## Which of the crystals of space group P-43m has the wanted bulk modulus

Which of 11 crystals of space group P-43m reaches a bulk modulus of 38.8 GPa, within 3.0 GPa? r2SCAN calculations in the unnamed code test one candidate at a time. Earlier calculations give the volume per atom of each candidate:

```
candidate    volume per atom (Å³)
Sc4Pd3PtSb4                21.288
CdHg3Te4                   35.462
Hg3PbS4                    28.217
Ga4Sb3P                    26.486
FeCu3Se4                   21.115
GeSn4C3                    18.891
V4Fe4Bi3Sb                 16.731
ZnCd3O4                    15.031
In4Sb3P                    32.629
Li3NbS4                    27.884
GePb4C3                    21.751
```

For crystals of space group P-43m, earlier results suggest that the bulk modulus is mostly lower where the volume per atom is larger, so the choice follows the volume per atom. The search starts with GePb4C3, which gives 71.3 GPa. This is too high. The next candidate should have a larger volume per atom. Ga4Sb3P, at 26.486 Å³, gives 59.5 GPa. The linear estimate from the last two results is a volume per atom of about 34.792 Å³. The closest remaining candidate is CdHg3Te4, at 35.462 Å³: 40.0 GPa. This crystal is the one the search was looking for.